The goal is a mean nearest-neighbour distance of 2.7653 Å, within 0.0300 Å, among 11 crystals that contain cadmium. Each candidate is calculated in turn, using MACE-MPA-0 in MACE. Below, every candidate appears with its known mean atomic mass.

| candidate | structure | mean atomic mass (u) |
|---|---|---|
| InCdCuO3 | P3m1 | 56.46 |
| InCd2C | Cmcm | 87.91 |
| Li2CdSiO4 | C222_1 | 27.30 |
| ZnCd2Te3 | P3m1 | 112.17 |
| SrCdSn2O6 | R3 | 53.34 |
| CdHgTeSe | I-4m2 | 129.89 |
| Cd4HgTe5 | Imm2 | 128.82 |
| CdHg4TeS4 | R3m | 117.06 |
| Mg2ZnCdSe4 | P4mm | 67.79 |
| Zn7CdO8 | Amm2 | 43.63 |
| MgCdHg4O6 | P3m1 | 86.26 |

The choice is guided by earlier results for crystals that contain cadmium: where the mean atomic mass is higher, the mean nearest-neighbour distance is mostly larger as well.

We start with Li2CdSiO4, which gives 1.8075 Å. Below target, so we choose a higher mean atomic mass. CdHg4TeS4 (117.06 u) gives 2.6227 Å. Since the result falls short, the next pick has a higher mean atomic mass: CdHgTeSe at 129.89 u, yielding 2.7620 Å. The search is therefore over: this crystal meets 2.7653 Å.